This exercise looks for a surface energy of 0.498 J/m², within 0.050 J/m², among 9 films with (11-20) faces. Candidates are run one after the other with PBEsol in GPAW. Earlier calculations give the mean nearest-neighbour distance for every candidate. These values are collected in the following table.

| candidate | crystal structure | film | mean nearest-neighbour distance (Å) |
|---|---|---|---|
| GeSnSeS(11-20) | R3m | 8.0 Å | 2.527 |
| VGaC2(11-20) | P3m1 | 5.1 Å | 1.876 |
| NaCoO2(11-20) | R-3m | 7.2 Å | 1.977 |
| ZnSnN2(11-20) | P3m1 | 6.8 Å | 1.973 |
| GaBSb2(11-20) | R3m | 6.0 Å | 2.233 |
| MgZn2CdS4(11-20) | P3m1 | 3.9 Å | 2.284 |
| Na3LiS4(11-20) | P-6m2 | 8.6 Å | 2.409 |
| MgZn2S3(11-20) | P3m1 | 7.7 Å | 2.291 |
| MnCdTe2(11-20) | P-3m1 | 8.3 Å | 2.822 |

Among films with (11-20) faces, a larger mean nearest-neighbour distance has mostly gone with a lower surface energy in earlier results. The search uses this to choose candidates.

Starting with NaCoO2(11-20), we get 1.805 J/m². The value is too high. GeSnSeS(11-20), with a larger mean nearest-neighbour distance of 2.527 Å, comes next and gives 0.277 J/m². A straight line through the last two results puts the target at a mean nearest-neighbour distance of about 2.447 Å. Of those left, Na3LiS4(11-20) comes nearest (2.409 Å), and it gives 0.370 J/m². Drawing a straight line through the last two results gives a mean nearest-neighbour distance of about 2.247 Å for the target. Next, then, is GaBSb2(11-20) (2.233 Å), with 0.465 J/m². With this result the target of 0.498 J/m² is met, and the search among the crystals is complete.